Search for the strain along [111] under uniaxial stress at which BaZrO3 (cubic perovskite) reaches a target minimum direct gap

Runs with r2SCAN in Quantum ESPRESSO determine at which strain along [111] under uniaxial stress the minimum direct gap of BaZrO3 (cubic perovskite) comes to 3.942 eV, within 0.007 eV. Structures were relaxed beforehand with LDA. The available settings are limited to 0, +0.8, +1.6 and +2.4 %.

A first run at 0 % yields 4.040 eV.

Because the first run, at the end of the range, already came out too high, the search moves to the remaining side and continues with +1.6 %: 3.945 eV. This is within the tolerance. The search is complete after two runs.